This problem asks for the biaxial strain in the (0001) plane that brings the density of GaAlSb2 (R3m) to 5.27 g/cm³, within 0.01 g/cm³. Each run is an LDA calculation in GPAW 26.7.0. Only the settings -3, -2, -1 and 0 % are available for the runs.

A first run is made at 0 %. It gives 5.04 g/cm³. With the value too low, the choice of the next setting follows from physics: stretching a crystal usually lowers its density. The run at -1 % gives 5.12 g/cm³.

The straight line through the two most recent results meets the target at roughly -2.9 %. At -3 %, the nearest setting available, the result is 5.27 g/cm³. This is within the tolerance, and the search ends here.

The runs described above are listed in the table below, in the order in which they were carried out.

| strain (%) | density (g/cm³) |
|---|---|
| 0 | 5.04 |
| -1 | 5.12 |
| -3 | 5.27 |